### Target maximum atomic spin moment: candidates among crystals that contain rhodium

The task is to find a maximum atomic spin moment of 2.5 μB, within 0.2 μB, among 15 crystals that contain rhodium. Candidates are calculated one at a time using PBE+U in VASP 6.6.1.

The table lists the volume per atom for each candidate, taken from earlier calculations.

| candidate | volume per atom (Å³) |
|---|---|
| Eu2Rh5B4 (Fmmm) | 14.3 |
| EuZn10Rh2 (Cmcm) | 16.4 |
| FeAgRhF6 (P4_2nm) | 14.1 |
| Ba2VRhO6 (Fm-3m) | 12.8 |
| MnRh2O4 (spinel) | 11.9 |
| Gd2FeRh5C2 (P4/mbm) | 14.3 |
| Sr3NiRhO6 (R-3c) | 13.7 |
| NaNiRhF6 (P4_2nm) | 12.6 |
| GdNi8Rh2Si2 (P4/nmm) | 12.8 |
| LiCo2Rh3O8 (R3m) | 10.8 |
| Gd2Ga9Rh3 (Cmcm) | 17.1 |
| MnCu3RhO5 (P2/m) | 11.8 |
| V2RhSbO6 (P1) | 11.8 |
| LiCoRhF6 (P4_2nm) | 11.6 |
| EuRh4B4 (P4_2/nmc) | 12.0 |

For crystals that contain rhodium, earlier results link a larger volume per atom to a larger maximum atomic spin moment in most cases. Candidates are picked with this in mind.

1. The calculation for Eu2Rh5B4, the first candidate, yields a maximum atomic spin moment of 6.7 μB.
2. This is too high, so the next candidate has a smaller volume per atom: LiCoRhF6, with 11.6 Å³. It gives 2.8 μB.
3. The result exceeds the target. We move to a smaller volume per atom and take LiCo2Rh3O8 (10.8 Å³), which yields 2.6 μB.

With this, the crystal that was looked for is found.